In this exercise, the minimum direct gap of 13 crystals of space group I-42m that contain oxygen is calculated one candidate at a time, using r2SCAN in GPAW, until one comes within 0.10 eV of 3.45 eV.

Earlier calculations give the formation energy of each candidate, as listed in the table below.

```
candidate  formation energy (eV/atom)
Na3TaO8                        -1.489
ZrTi2GeO8                      -2.995
Al2SnPbO6                      -2.168
Zn3CdO4                        -1.492
BaZrAl2O6                      -3.139
LuYAl2O6                       -3.536
SrCaZr2O6                      -3.566
SrHfAl2O6                      -3.260
ScTi2AgO6                      -2.816
HfSn3O8                        -2.230
LuScIn2O6                      -2.324
ZrAl2PbO6                      -2.785
SrTiAl2O6                      -3.044
```

For crystals of space group I-42m that contain oxygen, previous calculations suggest that as the formation energy rises, the minimum direct gap tends to fall. We choose the next candidate on that basis.

Our first candidate, SrTiAl2O6, gives 1.96 eV. Too low. A lower formation energy should help, so SrCaZr2O6 is next, with a formation energy of -3.566 eV/atom. It gives 4.35 eV. The last two results, joined by a straight line, point to a formation energy near -3.369 eV/atom. We therefore try SrHfAl2O6 (-3.260 eV/atom), the nearest remaining candidate, and obtain 3.67 eV. A straight line through the last two results puts the target at a formation energy of about -3.161 eV/atom. Of the remaining candidates, BaZrAl2O6 comes nearest (-3.139 eV/atom), and it gives 3.37 eV. This crystal meets the requirement, so no further candidates need to be checked.